Among 12 crystals of four elements, one with a shear modulus of 10 GPa is sought. The tolerance is 2 GPa. Calculations use SevenNet-0 in SevenNet and cover one candidate per run.

Earlier calculations give the mean nearest-neighbour distance for every candidate. The table lists them.

```
candidate             mean nearest-neighbour distance (Å)
CaHgSO (P6_3mc)                                     2.333
Ba4Sn3PbO12 (Im-3m)                                 2.271
Sr3TiRu2O9 (Cmmm)                                   2.129
Ga5Sb2AsP2 (Cm)                                     2.458
MnCoNiPt (Imma)                                     2.589
MgZn4CdO6 (R3)                                      2.013
ScTiAl2O6 (R3)                                      1.926
MgGeAsP (I2_12_12_1)                                2.443
TiAl2Co2Ni (P-4m2)                                  2.398
GaIn4Bi3As2 (I-4m2)                                 2.781
ScGa2InO6 (P1)                                      1.948
TiNb2CN2 (P-6m2)                                    2.215
```

Among crystals of four elements, a larger mean nearest-neighbour distance mostly goes with a lower shear modulus. Earlier results show this. The search uses it as a guide.

ScTiAl2O6 is calculated first. It gives 81 GPa.

Since the value is too high, Ga5Sb2AsP2 follows. Its mean nearest-neighbour distance of 2.458 Å is larger. The calculation gives 22 GPa.

A straight line through the last two results puts the target at a mean nearest-neighbour distance of about 2.566 Å. Among those left, MnCoNiPt comes nearest, at 2.589 Å. It gives 68 GPa.

MnCoNiPt did not bring the result closer. The mean nearest-neighbour distance is only a rough guide. Since the value is too high, GaIn4Bi3As2 follows. Its mean nearest-neighbour distance of 2.781 Å is larger. The calculation gives 11 GPa.

The condition is fulfilled by this crystal. No further candidates are examined.